Finding the pressure that gives K2Sr8Si3S5 (Fmm2) the wanted lattice parameter a

We look for the pressure at which K2Sr8Si3S5 (Fmm2) has a lattice parameter a of 12.0287 Å, within 0.0070 Å, and run SevenNet-l3i5 calculations in SevenNet 0.13.0 to find it. Only 0, 0.5, 1 and 1.5 GPa are available as settings for the runs.

The first run, at 0 GPa, gives 12.1483 Å. With the value too high, we turn to 1 GPa, because pressure usually shortens the lattice parameters. This run gives 12.0313 Å. That is close enough to the target of 12.0287 Å, and the search ends.